We want the share of Al replaced by Ga at which the formation energy of MgAl2O4 (spinel) comes to -2.8563 eV/atom, give or take 0.0400 eV/atom. Calculations with PBEsol in VASP should tell us. The settings available for runs are 0, 25, 50, 75 and 100 %, and only those.

The first run, at 0 %, gives -3.0957 eV/atom. The starting run used an end-of-range setting, and the result undershot. Only one side is left to try, so 25 % comes next, with a result of -2.8785 eV/atom. That is inside the tolerance, so the search stops here after two runs.